The search covers 14 crystals that contain oxygen. Target: a band gap of 1.019 eV, within 0.100 eV. Each run is one PBEsol calculation in GPAW for one candidate. The structures used here come from an earlier relaxation with PBE+D3(BJ).

The mean atomic mass is already known for each candidate. The table lists it.

\begin{tabular}{lrr}
\hline
candidate & structure & mean atomic mass (u) \\
\hline
CuSn3O4 & P4mm & 60.5 \\
NiO2 & R-3m & 30.2 \\
HfTiGe2O8 & Pmm2 & 41.6 \\
SnO & P4/nmm & 67.4 \\
ScGaO3 & P3m1 & 32.5 \\
CaZrI2O2 & P4mm & 69.5 \\
ZrO2 & CdI2 type & 41.1 \\
TiZnO3 & C2/m & 32.2 \\
MgZnSn2O4 & I4mm & 48.9 \\
HfNbGe2O8 & Pmm2 & 45.4 \\
AlGaO3 & R3m & 28.9 \\
ZnSn3O4 & P4mm & 60.7 \\
VOF3 & Pnc2 & 24.8 \\
ZnCdSn2O4 & I4mm & 59.9 \\
\hline
\end{tabular}

Among crystals that contain oxygen, earlier results link mean atomic mass and band gap: those with a higher mean atomic mass mostly have a smaller band gap. This helps us pick. First candidate: ZrO2. Result: 3.875 eV. Above the target. Next candidate: CaZrI2O2, with a higher mean atomic mass of 69.5 u. Result: 0.961 eV. So this is the crystal we were looking for.